## Finding the pressure that gives VW4Si10 (I4/mmm) a chosen change in volume per atom

At what pressure does the change in volume per atom of VW4Si10 (I4/mmm) reach -0.9 %, within 0.1 %? Calculations with PET-OMat-S in UPET answer this. Calculations can be done for 2, 4, 6 and 8 GPa and for no other setting.

A first calculation at 6 GPa gives -2.7 %. That is too low. One run does not show which way to go, so we try 2 GPa. This gives -1.0 %. This meets the target, -0.9 %, within the tolerance. The search took two runs.